Which of these 13 crystals that contain bromine has a band gap of 2.455 eV, within 0.100 eV? We calculate the band gap one candidate at a time with HSE06 in the unnamed plane-wave code. Here is the volume per atom of every candidate, as found in earlier calculations.

| candidate | structure | volume per atom (Å³) |
|---|---|---|
| Cs4Sn4BrCl11 | Pm | 33.9 |
| CsPbBr3 | Pnma | 39.6 |
| CsBaBr3 | Pnma | 42.6 |
| CsGeBr3 | Pnma | 35.6 |
| Cs2Sn2Br5Cl | Pmc2_1 | 37.8 |
| Ca2AuBrO2 | R-3m | 20.0 |
| Cs4Sn4Br5Cl7 | Pm | 35.8 |
| CsSrBr3 | Pnma | 40.4 |
| InBi2BrO4 | P4/mmm | 16.8 |
| CsSnBr3 | Pnma | 38.5 |
| InBr | Cmcm | 33.9 |
| CoPtBr6 | R-3 | 25.7 |
| InSb2BrO4 | P4/mmm | 15.7 |

Among crystals that contain bromine, a larger volume per atom has mostly gone with a larger band gap in earlier results, so that is our guide here.

Starting with Ca2AuBrO2, we get a band gap of 4.072 eV. That is too high, so we moved to a crystal with a smaller volume per atom: InSb2BrO4, at 15.7 Å³. It gives 1.849 eV. A linear estimate from the last two results points to a volume per atom near 16.9 Å³. The nearest remaining candidate is InBi2BrO4 (16.8 Å³), which gives 2.524 eV. This is the one we were looking for, found after three runs.